Among 11 crystals of space group Cm, is there one whose effective electron mass comes to 0.454 mₑ, within 0.020 mₑ? The effective electron mass of each candidate is worked out in turn, using LDA in SIESTA 5.4.2. Earlier calculations already give the band gap of each candidate, as the table below shows.

| candidate | band gap (eV) |
|---|---|
| Al2In3BAs6 | 0.3 |
| Zn4TeS3 | 1.0 |
| Ga4In2As3P3 | 0.5 |
| CdZnS2 | 1.6 |
| ZnCd3Se4 | 0.7 |
| Al2PN | 0.5 |
| Al3InSbAs3 | 0.7 |
| Mg2Zn3CdTe2Se4 | 0.9 |
| NaLiSi2Ge2N6 | 3.7 |
| Rb3TaNb2O9 | 1.8 |
| Zn3Cd3Te5S | 0.7 |

The choice is guided by what earlier results show for crystals of space group Cm: those with a larger band gap mostly also have a larger effective electron mass.

We start with Al3InSbAs3, which gives 0.093 mₑ.

The result falls short, pointing to a crystal with a larger band gap. We take Rb3TaNb2O9, at 1.8 eV, and obtain 0.504 mₑ.

From the last two results, the linear estimate is a band gap of about 1.7 eV. CdZnS2 comes nearest among those not yet tried, with 1.6 eV, and gives 0.146 mₑ.

So the search stops short. Taken together with the rule that has guided it, the results so far place the wanted band gap between 1.6 eV and 1.8 eV, and not one of the candidates left to try lies there. Of everything calculated, Rb3TaNb2O9 came nearest, with 0.504 mₑ.